Using PBEsol in GPAW 26.7.0, we will search for the biaxial strain in the (0001) plane at which the maximum zone-centre phonon frequency without LO shift of Si3Ge (R3m) comes to 482 cm⁻¹, allowing a deviation of 2 cm⁻¹. You cannot pick any value you like here. Runs are possible at -1.5, -0.75, 0, +0.75 and +1.5 %, and at no other settings.

Starting at 0 %, the result is 491 cm⁻¹.
This value is above the target, and one point alone does not show the direction to move. A second run at −1.5 % gives 505 cm⁻¹.
A straight line through the last two runs reaches the target at about +0.96 %. The nearest available setting is +0.75 %, which gives 483 cm⁻¹.
This result is close enough to the target of 482 cm⁻¹, and the search stops here after three runs.